Tuning the strain normal to the plane of GaInAsP (Pmm2) by biaxial strain in the (001) plane

We ask at which biaxial strain in the (001) plane the strain normal to the plane of GaInAsP (Pmm2) reaches 0.996 %, within 0.100 %. PET-OMat-S calculations in UPET answer this. Calculations are available only at -1, -0.5, +0.5 and +1 %.

The first run, at +1 %, gives -0.976 %. The value so far is too low. Since a crystal that is stretched in a plane usually gets thinner across it, the next run uses -0.5 %. It gives 0.470 %.

A linear estimate from the last two runs gives about -1.05 %. We run at -1 %, the closest setting, and obtain 0.931 %. This value is close enough to 0.996 %. The search is complete after three runs.